Aim of this experiment: find the pressure that brings the lattice parameter c of Zr2Nb3N5 (R-3m) to 38.2532 Å (tolerance 0.0200 Å). Method: PET-MAD-S 1.6, as implemented in UPET. The runs can only be carried out at the following settings: 0, 1.5, 3 and 4.5 GPa.

We start at 0 GPa and obtain 38.3003 Å. Known from physics: pressure usually shortens the lattice parameters. With the current value too high, the search moves to 3 GPa and obtains 38.1485 Å. The last two runs, joined by a straight line, point to roughly 0.9 GPa. At 1.5 GPa, the nearest setting available, the result is 38.2221 Å. Since 0 GPa and 1.5 GPa are adjacent settings and their results lie on opposite sides of the target of 38.2532 Å, the search cannot go further. Neither is close enough. Of the two, 1.5 GPa comes nearer, giving 38.2221 Å. Drawing a straight line between the two results, the target would lie at about 0.9 GPa.